## Finding the share of Sb replaced by Bi at which Ge2Sb2Se5 (Cm) reaches a target lattice parameter c

The share of Sb replaced by Bi is sought at which the lattice parameter c of Ge2Sb2Se5 (Cm) reaches 9.02 Å, within 0.01 Å. This is answered by calculations with PBEsol in VASP. Calculations can be carried out at 0, 25, 50, 75 and 100 %, and at no other settings.

First, 25 % is tried. It gives 8.94 Å.

The value is too low. Which way to go cannot be told from one run. A second run at 75 % gives 9.02 Å. This is within the tolerance, and the search ends.